Calculations with r2SCAN in the unnamed plane-wave code are used to determine the pressure at which the c-axis product of resistivity and mean free path of TaN (P-62m) comes to 39.085 ×10⁻¹⁶ Ω m², within a tolerance of 0.020 ×10⁻¹⁶ Ω m². In answering it, we can draw only on calculations at 0, 3, 6 and 9 GPa, the settings at which runs are possible.

A first calculation at 6 GPa returns 38.921 ×10⁻¹⁶ Ω m².

The result is too low, but a single run leaves the direction open. A second calculation at 3 GPa gives 39.078 ×10⁻¹⁶ Ω m².

That is within the tolerance around the target of 39.085 ×10⁻¹⁶ Ω m², which brings the search to an end.